At which biaxial strain in the (0001) plane does the Drude plasma energy of Ti (hcp) reach 3.807 eV, within 0.009 eV? This section answers the question with r2SCAN calculations in the unnamed code. Calculations are available only at -3.6, -2.4, -1.2 and 0 %.

The search starts at 0 %, where the result is 3.907 eV. A value that is too high at the extreme setting of the range leaves only one direction open. The search continued with −1.2 % and obtained 3.857 eV. A straight line through the last two runs reaches the target at about −2.4 %. The nearest available setting is −2.4 %, which gives 3.803 eV. The value falls within the tolerance, which ends the search after three runs.

The table that follows gives each run from the preceding description in chronological order.

| strain (%) | Drude plasma energy (eV) |
|---|---|
| 0 | 3.907 |
| −1.2 | 3.857 |
| −2.4 | 3.803 |